Screening of crystals of space group P3m1 for a set volume per atom

The aim is to find, among 15 crystals of space group P3m1, one with a volume per atom of 12.79 Å³, within 0.90 Å³. Candidates are calculated one at a time with PBE in SIESTA 5.4.2.

The mean atomic mass of each candidate is already known and is listed below.

```
candidate    mean atomic mass (u)
LiAlO2                         16
Al3GaIn2Sb6                    93
CdSnN2                         65
GaAlAs2                        62
GaBSbAs                        69
MgZn5Pb2Te8                   112
WMoSiC                         80
Tl2CO                         109
MgHg3O4                        86
SiC2                           17
SnGeSiC                        58
CrMoN2                         44
Ni4Cu5Sn3                      76
AlGa2In3P6                     58
AlNiCu                         50
```

For crystals of space group P3m1, earlier results indicate that the volume per atom is mostly larger where the mean atomic mass is higher, which informs the choice of candidate.

Starting with LiAlO2, the volume per atom comes out as 10.29 Å³. Since the result is too low, CrMoN2 is chosen for its higher mean atomic mass (44 u). It gives 9.17 Å³. With CrMoN2, the result moved away from the target, against expectation from mean atomic mass. Other factors play a part, and the search goes on. Since the result is too low, SnGeSiC is chosen for its higher mean atomic mass (58 u). It gives 19.39 Å³. Drawing a straight line through the last two results points to a mean atomic mass of about 49 u. AlNiCu, with 50 u, is nearest among those left and gives 12.52 Å³. With the target of 12.79 Å³ met within the tolerance, this crystal is the one that was looked for.